Finding the biaxial strain in the (010) plane that gives Si2GeO6 (C2) a target band gap

Using VASP at the r2SCAN level, we search for the biaxial strain in the (010) plane that brings the band gap of Si2GeO6 (C2) to 5.26 eV within 0.01 eV. Before the present calculations, each structure was relaxed with PBE. We considered exclusively the values -1.6, -0.8, 0, +0.8 and +1.6 %.

A first calculation at -0.8 % returns 5.23 eV.

The value falls short of the target. Since a single run gives no direction, we try -1.6 % next, obtaining 5.26 eV. The result agrees with the target of 5.26 eV within the tolerance, and the search is complete.